Locating the strain along [0001] under uniaxial stress that yields a desired band gap for MgBe2N2 (P-3m1)

At which strain along [0001] under uniaxial stress does the band gap of MgBe2N2 (P-3m1) reach 3.997 eV, within 0.008 eV? We answer this with LDA calculations in ABINIT. These calculations start from structures relaxed with PBEsol. Calculations are available only at -1, -0.5, 0, +0.5 and +1 %.

We start at 0 % and obtain 4.080 eV. This is too high, and one run does not show which direction lowers it. A second run at -1 % gives 4.158 eV.

From a straight line through the last two runs, the target lies near +1.06 %. Running at the nearest setting, +1 %, yields 4.002 eV. No further adjustment is required, as this result meets the tolerance.